# The mean nearest-neighbour distance of crystals of three elements: a search for a wanted value

Here we search 12 crystals of three elements for a mean nearest-neighbour distance of 2.711 Å, allowing 0.030 Å. The calculations use PBE in VASP and treat one candidate at a time.

Below, the candidates are listed with their mean atomic mass, which we know beforehand.

```
candidate	structure	mean atomic mass (u)
Mo2Si3Ge	P4mm	58.1
TiMo3N2	Imm2	60.6
Cu3SbS4	I-42m	55.1
Ba2Se3S	P1	90.6
AuHF2	P4/mmm	59.0
MgCu2Sn	P6_3/mmc	67.5
CoCu5Sn2	Pmm2	76.8
Mg2As2O7	C2/m	28.2
Sc2Si2B	I4/mmm	31.4
Cd4TeSe3	P3m1	101.8
Pt4Si3Ge	Pm	117.2
Li5AsO	F-43m	17.9
```

In earlier results for crystals of three elements, crystals whose mean atomic mass is higher mostly have a mean nearest-neighbour distance that is larger. This gives us a reasonable order in which to try the candidates. The first candidate is Cu3SbS4, and its mean nearest-neighbour distance comes out as 2.331 Å. The result is below the target. We therefore choose a candidate with a higher mean atomic mass, namely Ba2Se3S at 90.6 u, and obtain 2.661 Å. The last two results give a linear estimate. The target should lie at a mean atomic mass of about 96.0 u. Among those left, Cd4TeSe3 is closest at 101.8 u. It yields 2.707 Å. That matches the target of 2.711 Å, so this is the crystal we wanted, and the search is complete after three runs.